## Which of the crystals of space group Amm2 has the minimum direct gap we want

Let's search 10 crystals of space group Amm2 for one whose minimum direct gap comes to 2.9 eV, within 0.1 eV, calculating one candidate at a time with PBE in VASP.

So we start from what earlier calculations give for the formation energy of each candidate:

| candidate | formation energy (eV/atom) |
|---|---|
| Ta2NbPO10 | −2.5090 |
| Ta2NbAsO10 | −2.3126 |
| VPb2SbO6 | −1.6324 |
| Rb5LiS6 | −0.8528 |
| PbZrO3 | −2.5025 |
| Ta2NbSbO10 | −2.3599 |
| MgCd2PbO4 | −1.3310 |
| CsLuTi2O6 | −2.8751 |
| Ag4SeS | −0.0659 |
| Zn3CdSeS3 | −0.7017 |

Earlier results for crystals of space group Amm2 show that those with a higher formation energy mostly have a smaller minimum direct gap, so we use that to choose.

1. Starting with VPb2SbO6, we get a minimum direct gap of 1.6 eV.
2. This undershoots. The search turns to CsLuTi2O6, whose formation energy is lower at −2.8751 eV/atom. The result is 3.3 eV.
3. A straight line through the last two results puts the target at a formation energy of about −2.5827 eV/atom. Of the candidates left, Ta2NbPO10 is nearest, at −2.5090 eV/atom, and gives 3.3 eV.
4. That is too high, so a crystal with a higher formation energy comes next: Ta2NbSbO10, with a formation energy of −2.3599 eV/atom. It gives 2.8 eV.

Here we have it: this crystal is the one we wanted.